Among 12 crystals of three elements, a crystal with a maximum zone-centre phonon frequency without LO shift of 1088.31 cm⁻¹ (tolerance 30.00 cm⁻¹) is sought. Candidates are calculated one after the other with PBEsol using Quantum ESPRESSO. In the following table, the mean nearest-neighbour distance known from earlier calculations is shown for each candidate.

```
candidate          mean nearest-neighbour distance (Å)
Na2IF (R-3m)                                    2.7031
Ca6GeO8 (Fm-3m)                                 2.1693
CsAlSe2 (Fd-3m)                                 2.8422
KTcO4 (I4_1/a)                                  1.8951
ZrSO (P4/nmm)                                   2.3560
AlInO3 (C2/m)                                   1.8424
HfZnAu2 (Heusler)                               2.8087
GaBN2 (R3m)                                     1.6493
Li8SnO6 (R-3)                                   1.9185
Ca4PdS6 (R-3c)                                  2.5610
Li2TiO3 (Immm)                                  1.9711
HgPbO2 (R-3m)                                   2.1092
```

Earlier results for crystals of three elements show that a larger mean nearest-neighbour distance mostly goes with a lower maximum zone-centre phonon frequency without LO shift. This is used to guide the choice of candidates. Starting with AlInO3, the result is 778.67 cm⁻¹. Since the result is too low, a smaller mean nearest-neighbour distance is required. The candidate GaBN2 (1.6493 Å) gives 1068.17 cm⁻¹. The target, 1088.31 cm⁻¹, is met by this crystal, which is therefore the one sought.